We look for the biaxial strain in the (0001) plane at which the mean nearest-neighbour distance of BaPb3 (R-3m) reaches 3.3729 Å, within 0.0010 Å, using r2SCAN in VASP. We can run at -2.25, -1.5, -0.75 and 0 % only.

At 0 %, the first result is 3.3798 Å. Next comes -0.75 %, chosen because stretching a crystal usually moves its atoms apart and the value so far is too high. This run gives 3.3726 Å. This lies within the tolerance of the target, so the search ends after two runs.